We look for the pressure that brings the elastic constant C11 of HgTe (zinc blende) to 70.56 GPa, within 0.90 GPa, using PBEsol calculations in VASP. Only the settings 0, 1, 2 and 4 GPa are available for calculation.

The search opens at 0 GPa with a result of 52.55 GPa.

No setting lies past the first one, and that first run gives a value that is too low. The search therefore turns to the remaining side and tries 2 GPa, which produces 61.64 GPa.

Drawing a straight line through the two latest points puts the target near 4.0 GPa. At 4 GPa, the nearest setting we can use, the value is 70.23 GPa.

That is within the tolerance, so the search stops here.